The question addressed is at which pressure the minimum direct gap of LaScO3 (P3m1) comes to 3.78 eV, within 0.01 eV. It is answered with PBEsol calculations in Quantum ESPRESSO. Runs are possible only at the following settings: 0, 2, 4 and 8 GPa.

The search is started at 4 GPa, where 3.89 eV is obtained.

The value exceeds the target. Since the direction is not known from a single run, a second run is made at 8 GPa, giving 3.97 eV.

By linear estimate, the target should be reached at about −1.5 GPa. The next run is therefore made at 0 GPa, which gives 3.78 eV.

This is within the tolerance, and the search ends after three runs.